Calculations with SevenNet-0 in SevenNet search 13 point defects in crystals that contain nitrogen for a defect formation energy of 6.5 eV, within 0.2 eV, one candidate at a time.

The following table reports the outward shift of the neighbours of each candidate as known from earlier calculations.

| candidate | crystal structure | defect | mean outward shift of neighbours (Å) |
|---|---|---|---|
| Al3InN4 | Pm-3m | In vacancy, cell of 31 atoms | -0.04 |
| YSc2Al3N6 | C2/m | N vacancy (site 2 of 2), cell of 35 atoms | 0.12 |
| Si2GeN4 | Imma | N vacancy (next to 2 Ge and 2 Si), cell of 27 atoms | -0.01 |
| Ga2InN3 | P6_3mc | N vacancy (next to 3 Ga and 1 In), cell of 35 atoms | -0.04 |
| TaMoN2 | P-3m1 | Ta vacancy, cell of 35 atoms | 0.04 |
| NbN | NiAs type | Nb vacancy, cell of 35 atoms | 0.04 |
| Si4GeSnN8 | Pm | Si vacancy (site 1 of 4), cell of 27 atoms | 0.19 |
| Sc3InN4 | I4/mmm | In-on-Sc antisite (site 2 of 2), cell of 32 atoms | 0.04 |
| ZrNbCN | P4/mmm | Nb vacancy, cell of 31 atoms | 0.09 |
| ZrHfCN | P3m1 | N vacancy, cell of 35 atoms | 0.06 |
| Cu2NF | P-4m2 | N vacancy, cell of 31 atoms | -0.28 |
| Si3GeSn2N8 | Pm | Ge-on-Si antisite (site 3 of 3), cell of 28 atoms | 0.09 |
| TiNb2MoN4 | P2/m | Nb-on-Ti antisite, cell of 32 atoms | 0.05 |

Earlier results indicate that, within point defects in crystals that contain nitrogen, the defect formation energy is mostly higher where the outward shift of the neighbours is larger. This trend guides the selection.

The first candidate is the Ta vacancy in TaMoN2, and its defect formation energy is 0.9 eV.

The value lies below the target, and the N vacancy in YSc2Al3N6, with a larger outward shift of the neighbours of 0.12 Å, comes next. The calculation yields 3.4 eV.

The last two results, joined by a straight line, reach the target at an outward shift of the neighbours of about 0.22 Å. Next comes the Si vacancy in Si4GeSnN8, the closest left at 0.19 Å, which gives 10.3 eV.

The search finds no crystal that meets the target. Its rule and the data collected so far limit the outward shift of the neighbours of the wanted crystal to the range from 0.12 Å to 0.19 Å, but the list of untried candidates contains none in that range. The N vacancy in YSc2Al3N6 gives the nearest value, 3.4 eV.